# The density across crystals of two elements: a search for a set value

The aim is to identify, among 10 crystals of two elements, a crystal whose density is 5.606 g/cm³ within 0.400 g/cm³. Candidates are calculated sequentially with revTPSS, using VASP 6.6.1. Known values of the mean atomic mass are available for all candidates and are given in the following table.

```
candidate	structure	mean atomic mass (u)
RhSb3	Im-3	117.0
TiC	zinc blende	29.9
CrSb	NiAs type	86.9
Ge4C	I-4m2	60.5
ScAl3	Cu3Au type	31.5
NbW2	I4/mmm	153.5
SiGe	R-3m	50.4
TiAl	P4/mmm	37.4
PtSi	zinc blende	111.6
TaCo2	cubic Laves	99.6
```

The selection relies on a trend seen in earlier results for crystals of two elements: a higher mean atomic mass mostly accompanies a higher density.

The search begins with PtSi, which gives 9.564 g/cm³. With the value too high, the next choice is Ge4C, whose mean atomic mass of 60.5 u is lower. The calculation gives 5.510 g/cm³. The result agrees with the target of 5.606 g/cm³ within the tolerance, and this crystal is therefore the one that was sought.